Among 15 crystals that contain silicon, I look for one with a band gap of 1.88 eV, within 0.20 eV, calculating one candidate at a time with HSEsol in VASP. The structures come from an earlier relaxation with r2SCAN, not with the method used here.

For each candidate, the mean atomic mass is already known. The table gives it.

\begin{tabular}{lr}
\hline
candidate & mean atomic mass (u) \\
\hline
W2SiGeO8 (C2/m) & 50 \\
SiPbAs2 (I-42d) & 96 \\
Mn2Cu4SiGeS8 (Pm) & 45 \\
SiGe (P-3m1) & 50 \\
TiSi2GeO8 (P3m1) & 25 \\
Hf2SiGeO8 (C2/m) & 49 \\
Mg2Si (antifluorite) & 26 \\
Si2GeO6 (C2) & 25 \\
La2SiGeO7 (Cm) & 45 \\
ZnSiN2 (P3m1) & 30 \\
SiGe5P8 (Pm) & 46 \\
SiGe (R3m) & 50 \\
Mg4WSiO8 (P3m1) & 31 \\
SiSb2O7 (P6\_3/m) & 38 \\
ZrTa3Si3Ge (Pm) & 99 \\
\hline
\end{tabular}

For crystals that contain silicon, earlier results show the band gap mostly falling as the mean atomic mass rises. I use this to pick the next candidate. I start with Si2GeO6, which gives 6.71 eV. The value is too high. Next is W2SiGeO8, with a higher mean atomic mass of 50 u, and it gives 0.00 eV. Since the result lies below the target, I pick ZnSiN2, whose mean atomic mass is lower at 30 u. It gives 2.06 eV. That is within the tolerance, so this is the crystal the search was for.